The question here: at what pressure does the density of Re2WSnTe8 (Pm) reach 9.3 g/cm³, within 0.1 g/cm³? We answer it with PBE+D3(BJ) calculations in VASP. Only the settings 0, 2, 4, 6 and 8 GPa can actually be computed here.

Starting at 2 GPa, we obtain 9.7 g/cm³. So far the result is too high. We know that pressure raises the density. That points us to 0 GPa, and this run gives 9.2 g/cm³. This lands close enough to 9.3 g/cm³, and we stop.